This section searches 14 crystals of space group C2/c for a minimum direct gap of 4.279 eV, within 0.200 eV. Each candidate is calculated in turn with HSE06@PBE in GPAW. Atomic positions and cells were relaxed beforehand with PBEsol.

The following table gives the mean atomic mass of each candidate, known beforehand.

```
candidate  mean atomic mass (u)
Zn2Te3O8                   49.4
PdSeO4                     41.6
CdSe2O5                    43.8
Sn2TeO5                    55.6
PbSeO4                     58.4
SrTe2C2N2                  56.4
BiSbO4                     65.8
Y2GeO5                     41.3
MgSiO3                     20.1
LaNbO4                     49.3
Hg2P3Cl                    88.3
Ba2ZnO3                    64.7
Sr2TeO5                    47.9
CsLuC2O6                   42.8
```

The choice of candidates is guided by earlier results. For crystals of space group C2/c, those with a higher mean atomic mass mostly have a smaller minimum direct gap. The search starts with LaNbO4. The result is 5.791 eV. The result is too high. So the search turns to a higher mean atomic mass. The choice is BiSbO4, at 65.8 u. Its result is 4.288 eV. The result matches the target of 4.279 eV within the tolerance. The search ends with this crystal.